### A hunt through single layers for a target in-plane Young's modulus

The search is for one of 11 single layers with an in-plane Young's modulus of 85 N/m, give or take 2 N/m. Each candidate is calculated in turn with PET-OMat-S in UPET 0.3.1.

We can start from earlier results, which give the following values of mean nearest-neighbour distance for the candidates.

| candidate | mean nearest-neighbour distance (Å) |
|---|---|
| Sn2SeS3 | 2.62 |
| Mo4Te4SeS3 | 2.54 |
| VTeSe | 2.58 |
| VSe2 | 2.51 |
| Ta3Se2S4 | 2.51 |
| HfSn3SeS7 | 2.58 |
| GeSn3C4 | 1.97 |
| AlBP2 | 1.97 |
| SnI2 | 3.22 |
| TaWSeS3 | 2.46 |
| CuO | 1.94 |

Among single layers, a larger mean nearest-neighbour distance has mostly gone together with a lower in-plane Young's modulus in earlier results. That helps decide which candidate to try. GeSn3C4 goes first, and its in-plane Young's modulus comes out at 103 N/m. The result is above the target, so we turn to a crystal with a larger mean nearest-neighbour distance, namely TaWSeS3 (2.46 Å), which gives 86 N/m. So this is the crystal we set out to find, and it took two runs to get there.